Target band gap for CsF (rock salt): search over the biaxial strain in the (001) plane

The aim is to find the biaxial strain in the (001) plane at which CsF (rock salt) has a band gap of 5.90 eV, to within 0.02 eV. Calculations use r2SCAN in Quantum ESPRESSO. Structures were taken from an earlier relaxation with PBEsol. The available settings are 0, +1.5, +3 and +4.5 %. No other settings can be run.

The first run, at 0 %, gives 6.19 eV. The first run was at an end of the available range, and the result came out too high. This leaves settings on one side only. The next choice is +1.5 %, which gives 6.04 eV. A linear estimate from the last two runs puts the target near +2.9 %. We run at +3 %, the closest setting, and get 5.89 eV. This value is within the tolerance of the target. The search took three runs in total.